### Search for a target band gap among crystals of space group R-3m that contain sulfur

Among 10 crystals of space group R-3m that contain sulfur, a crystal with a band gap of 3.95 eV, within 0.08 eV, is sought. Candidates are calculated one after another with G0W0@PBE, using VASP. Prior to these calculations, the structures had been relaxed with PBEsol. For all candidates, the mean atomic mass is available beforehand, as listed below.

```
candidate,mean atomic mass (u)
KLaS2,60.5
SrMgS2,44.0
BaMgS2,56.4
CaPbS2,77.8
Li4SeS,23.1
NaInS2,50.5
BaSnS2,80.0
BaPbS2,102.2
NaYS2,44.0
LiSbS2,48.2
```

For crystals of space group R-3m that contain sulfur, the band gap is mostly smaller where the mean atomic mass is higher, according to earlier results. This relation informs the selection.

1. The first calculation concerns BaMgS2. Its band gap comes out at 3.08 eV.
2. The result lies below the target. Moving to a lower mean atomic mass, the next candidate is SrMgS2 (44.0 u), which gives 3.90 eV.

This satisfies the tolerance, so the crystal is the one sought. The search required two runs in total.